### Search over biaxial strain in the (0001) plane for a target density of Sc2AlGaO6 (P-6m2)

Task: find the biaxial strain in the (0001) plane at which Sc2AlGaO6 (P-6m2) has a density of 4.27 g/cm³ (tolerance 0.01 g/cm³). Calculations are run with SevenNet-l3i5 in SevenNet. Runs are possible only at the following settings: -3.6, -2.4, -1.2 and 0 %.

The first run is made at −3.6 %. Result: 4.45 g/cm³. The value so far is too high. Since stretching a crystal usually lowers its density, the next setting was taken on the side this indicates: −2.4 %, which gave 4.39 g/cm³. By a straight line through the two latest results, the target lies at about 0.0 %. The run at 0 %, nearest to it, gives 4.28 g/cm³. The value is within the tolerance, and the search was stopped here, after three runs.